**Selecting from crystals of space group R3 by formation energy**

Calculations with PBE in SIESTA 5.4.2 are run on 9 crystals of space group R3 in turn. The aim is a formation energy of -1.90 eV/atom. The tolerance is 0.09 eV/atom. The table below gives the known mean nearest-neighbour distance of each candidate. The values are taken from earlier calculations.

```
candidate,mean nearest-neighbour distance (Å)
LuScAl2O6,1.95
LaFeBi2O6,2.18
AlGaIn2O6,2.00
Ni3PtSi4,2.39
VCo3Si3Ge,2.33
LuAlGa2O6,1.97
TiCdSb2S6,2.52
NiAuSn2,2.66
Ru4Si3C,2.21
```

For crystals of space group R3, earlier results show a trend. Where the mean nearest-neighbour distance is larger, the formation energy is mostly higher. The choice of candidates follows this trend. Candidate one is VCo3Si3Ge. It yields -0.35 eV/atom. The target is lower than this result. The next choice is AlGaIn2O6, whose mean nearest-neighbour distance is smaller, at 2.00 Å. It gives -1.91 eV/atom. This crystal meets the tolerance. The search among candidates is complete.